The question is which of 12 crystals of space group I-4m2 has a shear modulus of 56 GPa, within 2 GPa. I calculated the shear modulus one candidate at a time with LDA in GPAW 26.7.0. Here is the mean nearest-neighbour distance for each candidate, taken from earlier calculations:

\begin{tabular}{lr}
\hline
candidate & mean nearest-neighbour distance (Å) \\
\hline
ZnHg2Te3 & 2.694 \\
MgCd2Te2S & 2.634 \\
Al3SbAs2 & 2.487 \\
ScTaO4 & 1.971 \\
Al2InAs2P & 2.437 \\
Be2CdS3 & 2.164 \\
BeCd2Te2S & 2.474 \\
CdHg2S3 & 2.506 \\
LuYV2O8 & 1.777 \\
HfGeO4 & 1.916 \\
GaB2SbAs2 & 2.195 \\
AlGa2SbP2 & 2.413 \\
\hline
\end{tabular}

Earlier results for crystals of space group I-4m2 suggest that the shear modulus is mostly lower when the mean nearest-neighbour distance is larger. That guided my choice. First I calculated Be2CdS3 and got 42 GPa. The value is too low, so ScTaO4 is tried next for its smaller mean nearest-neighbour distance of 1.971 Å. It gives 57 GPa. This crystal is the one I was searching for.